Search across crystals that contain oxygen for a given electronic permittivity

This workflow searches 12 crystals that contain oxygen for an electronic permittivity of 4.1, accepting results within 0.2. Each candidate is calculated in turn with PBE in Quantum ESPRESSO. The geometries used here were obtained from an earlier relaxation with PBEsol.

Each candidate's band gap has already been calculated. The values are summarised in the table below.

\begin{tabular}{lrr}
\hline
candidate & structure & band gap (eV) \\
\hline
KNbO3 & Amm2 & 2.0 \\
AlAgO2 & P6\_3/mmc & 1.6 \\
HfO2 & P4\_2/mnm & 4.1 \\
BaSrTi2O6 & Amm2 & 2.0 \\
TaAgO3 & R-3c & 1.9 \\
SiO2 & P4\_12\_12 & 5.6 \\
SnSiO4 & F-43m & 3.0 \\
Ba2ZrHfO6 & Fm-3m & 3.5 \\
BaTiO3 & Amm2 & 2.2 \\
La2O3 & P-3m1 & 3.9 \\
SiO2 & P3\_221 & 5.8 \\
KNbO3 & R3m & 2.2 \\
\hline
\end{tabular}

The choice of candidate is guided by earlier results for crystals that contain oxygen: in these, the band gap and electronic permittivity mostly move in opposite directions, so a larger band gap points to a lower electronic permittivity. The search starts with KNbO3 (R3m). Its electronic permittivity comes out at 5.5. As the value exceeds the target, a crystal with a larger band gap is chosen next. This is Ba2ZrHfO6, at 3.5 eV, and the result is 4.7. A linear estimate from the last two results suggests a band gap of roughly 4.5 eV. The nearest remaining candidate is HfO2, at 4.1 eV, which yields 4.6. The result lies above the target. We therefore move to a larger band gap and try SiO2 (P4_12_12) (5.6 eV), which gives 2.2. The search ends here without a match. On the basis of the results so far and the rule guiding the search, the wanted crystal should have a band gap between 4.1 eV and 5.6 eV, but none of the candidates not yet calculated falls in that range. The closest result was that of HfO2, at 4.6.